A scan over the biaxial strain in the (001) plane to reach a wanted density for CsOs2O6 (Fd-3m)

Using UPET with PET-OMAD-S, we search for the biaxial strain in the (001) plane at which CsOs2O6 (Fd-3m) has a density of 8.07 g/cm³, to within 0.03 g/cm³. Runs can be done at -3, -1.5, 0, +1.5 and +3 %, but not at any setting in between or beyond.

We start at 0 % and get 7.78 g/cm³. Physics helps here: stretching a crystal usually lowers its density. As the current value is too low, we move to -1.5 %. The result is 7.93 g/cm³. A straight line through the last two runs reaches the target at about -2.9 %. The nearest available setting is -3 %, which gives 8.08 g/cm³. That meets the target of 8.07 g/cm³. The search is complete after three runs.